**The volume per atom of Fe3Co4Ni2Si3 (P-3m1) as a function of the biaxial strain in the (0001) plane**

This search aims to find the biaxial strain in the (0001) plane at which Fe3Co4Ni2Si3 (P-3m1) attains a volume per atom of 10.901 Å³, to within 0.030 Å³, using PBE calculations in the unnamed code. Only the settings -2, -1, 0, +1 and +2 % were available for the calculations, and any answer must be drawn from them.

Starting at 0 %, the calculation returns 11.152 Å³. The value so far was too high. Because stretching a crystal usually gives it more volume, the next run used -2 %, which gave 10.917 Å³. This meets the target of 10.901 Å³ within the tolerance, and the search stops.